The question here is at which share of Sb replaced by As the mean nearest-neighbour distance of Sb2S3 (Pnma) comes to 2.51 Å, to within 0.01 Å. Calculations with PBE+D3(BJ) in VASP are used to find it. Only the following settings can be computed: 0, 12.5, 50, 87.5 and 100 %.

At 87.5 %, the first calculation yields 2.34 Å.
That lies below the target. To see which direction helps, we add a run at 100 %, and obtain 2.32 Å.
The direction was wrong, so we go to the other side, to 50 %. There the value is 2.41 Å.
The last step went the right way but not far enough, so we go further, to 12.5 %. This gives 2.51 Å.
With this, the target of 2.51 Å is met within the tolerance, and we stop.

Let us collect the runs from this section in one table, keeping the order in which they were done.

```
share replaced (%),mean nearest-neighbour distance (Å)
87.5,2.34
100,2.32
50,2.41
12.5,2.51
```